## Searching over the share of C replaced by B to reach a target gap between filled and empty levels for K2CO3 (C2/c)

We searched for the share of C replaced by B at which K2CO3 (C2/c) had a gap between filled and empty levels of 0.19 eV, allowing a deviation of 0.06 eV. All runs used r2SCAN in VASP. We could only run calculations at 0, 8.33, 12.5 and 25 %, so we limited the search to these settings.

The first run, at 8.33 %, gave 0.37 eV. We were above the target and did not yet know the direction, so we tested 25 %. The result was 0.20 eV. The value lay within the tolerance, and the search was complete after two runs.